Among 13 crystals of two elements, we look for one whose elastic constant C11 comes to 201 GPa, with a tolerance of 10 GPa. We compute the elastic constant C11 candidate by candidate, using PBE+D3(BJ) in Quantum ESPRESSO 7.5.

The table below lists the mean nearest-neighbour distance for each candidate, taken from earlier calculations.

\begin{tabular}{lrr}
\hline
candidate & structure & mean nearest-neighbour distance (Å) \\
\hline
Sb2Te3 & R-3m & 3.0369 \\
HgS & P3\_221 & 2.4001 \\
MgCl2 & R-3m & 2.5038 \\
MgO & rock salt & 2.1050 \\
InSe & P-6m2 & 2.6591 \\
HgTe & P3\_221 & 2.7614 \\
InN & wurtzite & 2.1703 \\
AlN & wurtzite & 1.8890 \\
SnS2 & P6\_3mc & 2.5837 \\
SnO2 & CdI2 type & 2.1186 \\
InTe & P6\_3/mmc & 2.8220 \\
CdCl2 & CdI2 type & 2.6524 \\
ZnO & zinc blende & 1.9854 \\
\hline
\end{tabular}

The choice follows a trend from earlier results. In crystals of two elements, the elastic constant C11 is mostly lower when the mean nearest-neighbour distance is larger.

We begin the search with InSe. Its elastic constant C11 comes out as 64 GPa. Because the result is too low, we move to a smaller mean nearest-neighbour distance and choose InN (2.1703 Å). Its result is 206 GPa. This ends the search: InN gives 206 GPa, close enough to the target, after two runs.